Among 9 crystals of three elements, we look for an elastic constant C33 of 52.7 GPa, to within 10.0 GPa, running MACE-MPA-0+D3(BJ) in MACE 0.3.16 for one candidate after another.

Known values of the mean nearest-neighbour distance, from earlier calculations, for each candidate:

```
candidate          mean nearest-neighbour distance (Å)
Na3AgO2 (R-3m)                                  2.1035
NaAlSe2 (I-42d)                                 2.5101
Cs3AgO (P6_3/mmc)                               3.0379
In6SbAs5 (P3m1)                                 2.6634
YAl3O6 (R-3)                                    1.8965
Sn4SeS7 (R3m)                                   2.5840
Al5InP6 (P31m)                                  2.3736
SnPbI6 (R3)                                     2.9440
Zr5SiN8 (R-3m)                                  2.0329
```

For crystals of three elements, a larger mean nearest-neighbour distance has mostly gone with a lower elastic constant C33 in earlier results. The choice is guided by that.

A first calculation, for Al5InP6, returns 178.5 GPa. That is too high, so a crystal with a larger mean nearest-neighbour distance is next: SnPbI6, whose mean nearest-neighbour distance is 2.9440 Å. It gives 19.1 GPa. With the value too low, In6SbAs5 is tried next for its smaller mean nearest-neighbour distance of 2.6634 Å. Result: 91.7 GPa. No untried candidate has a mean nearest-neighbour distance between 2.6634 Å and 2.9440 Å, which is where the results so far and the search rule place the wanted crystal. The search therefore stops here. Of all results, the one for SnPbI6 came closest, with 19.1 GPa.